Which of 12 crystals of the Cu3Au type has a transverse speed of sound of 3.33 km/s, within 0.09 km/s? We calculate the transverse speed of sound one candidate at a time with vdW-DF-cx in SIESTA 5.4.2. The table lists the mean nearest-neighbour distance of each candidate from earlier calculations.

| candidate | mean nearest-neighbour distance (Å) |
|---|---|
| YPt3 | 2.88 |
| ScIn3 | 3.17 |
| YIn3 | 3.24 |
| YPb3 | 3.42 |
| YAl3 | 3.00 |
| NbRh3 | 2.73 |
| TaRh3 | 2.73 |
| HfIr3 | 2.78 |
| ScGa3 | 2.89 |
| ScAl3 | 2.90 |
| TaIr3 | 2.75 |
| NbIr3 | 2.75 |

We use a trend from earlier results for crystals of the Cu3Au type: where the mean nearest-neighbour distance is larger, the transverse speed of sound is mostly lower.

The first candidate is HfIr3. Its transverse speed of sound comes out as 2.82 km/s.

Below target. TaRh3 has a smaller mean nearest-neighbour distance, 2.73 Å, and gives 3.46 km/s.

The value is above the target. We move to a larger mean nearest-neighbour distance and try TaIr3 (2.75 Å), which gives 3.27 km/s.

This crystal fits, and the search is done after three runs.